Which of 13 crystals that contain oxygen has a mean nearest-neighbour distance of 1.767 Å, within 0.010 Å? We calculate the mean nearest-neighbour distance with PBEsol in Quantum ESPRESSO, one candidate at a time. For every candidate, the mean atomic mass is already known. The table lists it.

| candidate | structure | mean atomic mass (u) |
|---|---|---|
| TaNbP2O10 | P4mm | 35.41 |
| ZrSi2GeO8 | I-42m | 29.00 |
| Sn2Pb4Sb2O13 | Imm2 | 72.27 |
| WMoO6 | I4/mmm | 46.97 |
| BaVO3 | cubic perovskite | 47.25 |
| ZrTiPb2O6 | I4/m | 64.95 |
| Zr2HfTiO8 | P-1 | 44.73 |
| Sc3Ga3WO12 | R3 | 37.89 |
| SrNiCO2 | P4/mmm | 38.06 |
| InAuO | Cmme | 109.26 |
| Pb2OF2 | Cmmm | 93.68 |
| Hf2TiSiO8 | Imm2 | 46.74 |
| TiFeO3 | Cmcm | 30.34 |

A useful pattern from earlier results: among crystals that contain oxygen, a higher mean atomic mass mostly comes with a larger mean nearest-neighbour distance. We will use this as a guide.

1. Starting with ZrTiPb2O6, we get a mean nearest-neighbour distance of 2.110 Å.
2. Too high. The next candidate should have a lower mean atomic mass, so we take TiFeO3, at 30.34 u, and get 1.992 Å.
3. To bring the value down toward the target, we try ZrSi2GeO8, with a lower mean atomic mass of 29.00 u. The result is 1.766 Å.

We are now close enough to the target of 1.767 Å, and this crystal is the one we wanted.